Selecting among crystals that contain manganese by volume per atom

Calculations with MACE-MPA-0 in MACE are used to search 14 crystals that contain manganese for one with a volume per atom of 14.4 Å³, within 0.5 Å³. Only one candidate is calculated at a time.

Values of mean atomic mass, already available for all candidates, are listed here.

```
candidate       structure  mean atomic mass (u)
Sc12MnCoTe4         P-62m                    65
MgMnGe2N4              Cm                    35
MnCo2Pd5               Pm                    88
HfVMn                Imma                    95
Mn2CdTe3            P-6m2                   101
Mn2GaCo4Ge           R-3m                    61
MnNiO2              Fd-3m                    36
MnCd            CsCl type                    84
Mn2In8CuAg           P422                   100
Mn2FeSnC           P4/mmm                    59
MnFe2Si           Heusler                    49
MnFe3N             P4/mmm                    47
Mn2FeNi            P4/mmm                    56
MnPtSb       half-Heusler                   124
```

For crystals that contain manganese, earlier results indicate that the volume per atom is mostly larger where the mean atomic mass is higher. This trend is used in choosing the next candidate. The first candidate chosen is MnPtSb. Its volume per atom is calculated as 20.4 Å³. This is too high, so a crystal with a lower mean atomic mass is taken next: MnCo2Pd5, whose mean atomic mass is 88 u. It gives 14.4 Å³. This crystal meets the target within the tolerance, and no further candidates are examined after two runs.